## Finding the biaxial strain in the (110) plane that gives ScMn5Sn2C2 (I4/mmm) a set volume per atom

We want the biaxial strain in the (110) plane at which the volume per atom of ScMn5Sn2C2 (I4/mmm) reaches 14.056 Å³, within 0.020 Å³. PBE calculations in Quantum ESPRESSO answer this. Our data set gives results at -1.5, -0.75, 0, +0.75 and +1.5 % only.

At 0 % the calculation gives 14.225 Å³. Our current result is too high. Because stretching a crystal usually gives it more volume, we choose -1.5 % next. That run gives 14.051 Å³. That is close enough to 14.056 Å³, and we stop here after two runs. An interpolation gives about -1.457 % for exactly 14.056 Å³.